# Finding a target density among crystals of space group P4mm that contain palladium

Using PET-MAD-S 1.6 in UPET 0.3.1, the density was calculated for one candidate at a time, to find which of 9 crystals of space group P4mm that contain palladium reaches 7.128 g/cm³, within 0.200 g/cm³.

The candidates are listed below together with their mean atomic mass, which was already available.

| candidate | mean atomic mass (u) |
|---|---|
| MgV3Cu3Pd | 59.27 |
| BaPd2GeP | 90.75 |
| V3ZnCu3Pd | 64.41 |
| BaPd2TeC | 97.96 |
| YPd3Ge | 96.16 |
| Sr2Pd4SbAs2P | 90.35 |
| Ag3Au2Pd3 | 129.60 |
| BaPd2CS | 78.85 |
| ZnPdRuPb | 120.02 |

Among crystals of space group P4mm that contain palladium, a higher mean atomic mass has mostly gone with a higher density in earlier results, and the search uses this.

1. The search begins with Ag3Au2Pd3, which gives 13.046 g/cm³.
2. The result lies above the target. We therefore moved to a lower mean atomic mass and tried BaPd2CS (78.85 u), which gives 6.959 g/cm³.

That matches the target of 7.128 g/cm³, and the search ends with this crystal.